Targeting a given bulk modulus within crystals that contain strontium

Calculations with SevenNet-0 in SevenNet were performed for one candidate at a time, to identify which of 10 crystals that contain strontium has a bulk modulus of 23 GPa within 5 GPa.

The table below lists the formation energy of each candidate as known from earlier calculations.

```json
[
  {"candidate": "KSrHfBiO6", "structure": "P4_2/mmc", "formation energy (eV/atom)": -2.262},
  {"candidate": "Sr2ZrRuO6", "structure": "C2/m", "formation energy (eV/atom)": -2.534},
  {"candidate": "Rb2BaSrBr6", "structure": "P2_1/c", "formation energy (eV/atom)": -2.135},
  {"candidate": "Ba2Na4SrCaBi4", "structure": "C2/m", "formation energy (eV/atom)": -0.716},
  {"candidate": "SrYbMg4Bi4", "structure": "C2/m", "formation energy (eV/atom)": -0.550},
  {"candidate": "BaSrTiNbO6", "structure": "F-43m", "formation energy (eV/atom)": -2.980},
  {"candidate": "BaSrTiSnO6", "structure": "Pmmm", "formation energy (eV/atom)": -2.688},
  {"candidate": "Ba2SrCaAg4Bi4", "structure": "C2/m", "formation energy (eV/atom)": -0.642},
  {"candidate": "Sr5CaGeSnO2", "structure": "Amm2", "formation energy (eV/atom)": -1.514},
  {"candidate": "SrGe2O5", "structure": "P-1", "formation energy (eV/atom)": -2.088}
]
```

The choice of candidates relied on earlier results for crystals that contain strontium, in which the bulk modulus is mostly lower where the formation energy is higher. First, Sr5CaGeSnO2 was calculated. The result is 44 GPa. To lower the result, a candidate with a higher formation energy was selected: Ba2Na4SrCaBi4, with −0.716 eV/atom. It gives 22 GPa. This crystal is the one sought, and the search ends after two runs.